The change in volume per atom of point defects in crystals that contain selenium: a search for a given value

To identify which of 16 point defects in crystals that contain selenium reaches a change in volume per atom of −2.2 % within 0.2 %, the change in volume per atom is calculated candidate by candidate with PBE+D3(BJ) as implemented in GPAW.

The following table lists the candidates together with their distance to the site's neighbours, taken from earlier calculations.

```
candidate  crystal structure                                                                defect  mean distance to neighbours (Å)
WSeS                   P-6m2                                            As-doped, cell of 36 atoms                           2.5369
Ga3Te2Se                C2/m                                            Fe-doped, cell of 36 atoms                           2.4822
Zr2SeS3                 P3m1                                            Cl-doped, cell of 24 atoms                           2.6711
Hf2TeSe2S               P3m1  Cl-doped, +1.2% biaxial strain in the (0001) plane, cell of 24 atoms                           2.6977
BiAsTe2Se                R3m                                                                 25% P                           2.8253
ZrHfSe2S2               P3m1                                            Cl-doped, cell of 24 atoms                           2.6685
WSe2                P6_3/mmc                                             I-doped, cell of 24 atoms                           2.7735
Sb2Te2Se                  Cm                                                                 25% I                           3.2255
Sb2SeSI2              Pmn2_1                                            Cd-doped, cell of 24 atoms                           2.7083
InSbTe2Se                R3m                                                                25% Bi                           2.9697
Ga2SeS                P6_3mc                    12.5% Cl, −1.5% biaxial strain in the (0001) plane                           2.5869
W2SeS3                 P-3m1                                                              16.7% As                           2.6324
HfSnSe2S2               P3m1                                             V-doped, cell of 24 atoms                           2.4739
HfSe2              CdI2 type  Br-doped, −0.5% biaxial strain in the (0001) plane, cell of 27 atoms                           2.8000
Sn2TeSeS2               P3m1                   12.5% Bi, −0.75% biaxial strain in the (0001) plane                           2.9370
Se                    P3_121                                             P-doped, cell of 27 atoms                           2.3274
```

Earlier results for point defects in crystals that contain selenium show that those with a larger distance to the site's neighbours mostly have a larger change in volume per atom. This trend was used to guide the choice of candidates.

For InSbTe2Se with 25% Bi, the first crystal calculated, the change in volume per atom comes out as 1.2 %. To lower the result, a crystal with a smaller distance to the site's neighbours is selected: Fe-doped Ga3Te2Se (2.4822 Å). Its calculation yields −0.8 %. This result is too high, so a crystal with a smaller distance to the site's neighbours is taken next: P-doped Se, with a distance to the site's neighbours of 2.3274 Å. It gives −2.6 %. This result is too low, so a crystal with a larger distance to the site's neighbours is taken next: V-doped HfSnSe2S2, with a distance to the site's neighbours of 2.4739 Å. It gives −2.2 %. This crystal is therefore the one that was sought, and the search was concluded after four runs.